At which pressure does the lattice parameter c of TaSbO5 (Cmcm) reach 7.35 Å, within 0.01 Å? Calculations with PET-MAD-S 1.6 in UPET 0.3.1 answer this. The choice of setting is limited to 0, 1.5, 3, 4.5 and 6 GPa.

We begin at 3 GPa and get 7.40 Å.

At this point the value is too high. The next setting follows from a known fact: pressure usually shortens the lattice parameters. So we take 4.5 GPa. This gives 7.38 Å.

A straight line through the last two runs reaches the target at about 6.7 GPa. The nearest available setting is 6 GPa. It gives 7.35 Å.

The value lies within the tolerance, so we stop.